## Identification of a crystal with a given band gap from among crystals that contain gallium

From 9 crystals that contain gallium, a crystal is to be identified whose band gap is 0.8 eV, within 0.1 eV. The band gap is obtained one candidate at a time from HSE06+D3(BJ) calculations in the unnamed code. Already known for all candidates is the mean atomic mass, listed in the table below.

| candidate | mean atomic mass (u) |
|---|---|
| GaInSeS2 (Cmc2_1) | 66 |
| Ga2SeS4 (C2/m) | 50 |
| Ga2Se3S2 (Cm) | 63 |
| GaSe (R3m) | 74 |
| Ga2SeS (Cm) | 63 |
| Ga4Te3Se (Pm) | 93 |
| AlGa2InO6 (Cm) | 38 |
| GaS (R3m) | 51 |
| AlGaO3 (Cmc2_1) | 29 |

The choice is guided by earlier results for crystals that contain gallium: where the mean atomic mass is higher, the band gap mostly takes a smaller value.

1. The first crystal calculated is AlGaO3, with a result of 5.1 eV.
2. Since the value is too high, a candidate with a higher mean atomic mass is chosen, namely Ga4Te3Se (93 u). The calculation gives 0.7 eV.

The result matches the target of 0.8 eV within the tolerance, so this crystal is the one looked for, found after two runs.